## Finding the share of Pt replaced by Pd that gives GaPt3 (Cu3Au type) a set volume per atom

The share of Pt replaced by Pd is sought at which the volume per atom of GaPt3 (Cu3Au type) comes to 15.092 Å³ (tolerance 0.010 Å³). Method: PBE in VASP 6.6.1. The available settings are 0, 16.7, 50, 83.3 and 100 %, and no others.

Start at 50 %, which gives 15.186 Å³.
The value exceeds the target. A second run at 83.3 %, to find the direction, gives 15.122 Å³.
The last two runs, joined by a straight line, point to about 99 %. At 100 %, the closest available, the result is 15.090 Å³.
This matches 15.092 Å³ within the tolerance. The search ends after three runs.